This search goes through 14 crystals of three elements to find a band gap of 1.555 eV within 0.200 eV. The calculations use PBE+D3 in Quantum ESPRESSO 7.5, one candidate at a time. Structure relaxation had been done separately with PBE.

The table gives the known mean atomic mass for every candidate.

```
candidate	structure	mean atomic mass (u)
Zn4CdSe5	I-4m2	76.88
GaInN2	P3m1	53.14
Ga3AlAs4	R3m	66.98
Si2GeO6	C222	24.98
CuSbTe2	R3m	110.13
Al4AsP3	Cm	34.47
InAuP2	P-4m2	93.43
GaIn5Sb6	P3m1	114.53
SnCO4	I-4	32.45
CsRbF2	R-3m	64.09
Si5SnC6	P3m1	27.60
Li3PO4	Pmn2_1	14.47
Cs3ClO	P6_3/mmc	90.04
Mg3ZnO4	Pm-3m	25.29
```

For crystals of three elements, earlier results link the mean atomic mass to the band gap. Those with a higher mean atomic mass mostly have a smaller band gap. The search makes use of this trend. The first calculation, for Ga3AlAs4, gives 0.423 eV. Since the value is too low, GaInN2 is taken next for its lower mean atomic mass of 53.14 u. The result is 0.211 eV. The value for GaInN2 went the wrong way. This shows that the mean atomic mass is not the only factor. Since the value is too low, SnCO4 is taken next for its lower mean atomic mass of 32.45 u. The result is 2.635 eV. Drawing a straight line through the last two results gives a mean atomic mass near 41.67 u. Al4AsP3, with a mean atomic mass of 34.47 u, is the nearest candidate left and yields 1.489 eV. This crystal is the one that was sought. Its value matches the target of 1.555 eV within the tolerance.